This search covers 9 crystals that contain aluminium and targets a formation energy of −0.8145 eV/atom within 0.0500 eV/atom. The formation energy is calculated for each candidate in turn, with PBE in SIESTA.

Earlier calculations give the volume per atom of each candidate, listed below.

| candidate | structure | volume per atom (Å³) |
|---|---|---|
| AlCu | NiAs type | 15.83 |
| TaAlPb2O6 | Amm2 | 12.57 |
| Ta3Al3N8 | P-6 | 14.24 |
| TaAlW | P-6m2 | 17.01 |
| CaLiAlAg | F-43m | 20.24 |
| Zr5Al2C3 | R-3m | 16.63 |
| AlBN2 | C2 | 9.13 |
| Al3CoNiPt | P4mm | 12.83 |
| Al4In4Bi7As | Imm2 | 35.60 |

Among crystals that contain aluminium, a larger volume per atom has mostly gone with a higher formation energy in earlier results. We use this to pick candidates. Starting with TaAlW, we obtain a formation energy of 0.1902 eV/atom. The value is above the target. The next candidate should have a smaller volume per atom. AlBN2 has 9.13 Å³, and it gives −1.2352 eV/atom. A straight line through the last two results puts the target at a volume per atom of about 11.46 Å³. The closest remaining candidate is TaAlPb2O6 (12.57 Å³), which gives −2.3360 eV/atom. The result for TaAlPb2O6 moved away from the target, against the rule of thumb, so the volume per atom is not all that counts. We continue the search. Since the value falls short, we try Zr5Al2C3, whose volume per atom is larger at 16.63 Å³. It gives −0.7845 eV/atom. This crystal fits the search, and no further candidates need to be checked.